**Minimum direct gap of AlAgO2 (R3m) as a function of pressure**

This search looks for the pressure that gives AlAgO2 (R3m) a minimum direct gap of 2.123 eV, with a tolerance of 0.007 eV. All runs use r2SCAN in VASP 6.6.1. Structures used here come from an earlier relaxation with PBE. Runs are available only at 0, 1.5, 3 and 4.5 GPa.

At 4.5 GPa, the first result is 2.168 eV. With the extreme setting, the first result was too high. The search therefore continued on the one remaining side with 1.5 GPa, which gave 2.077 eV.

By a straight line through the two latest values, the target lies at about 3.0 GPa. At 3 GPa, the nearest setting, the result is 2.123 eV. This lies within the tolerance of the target, so the search ends.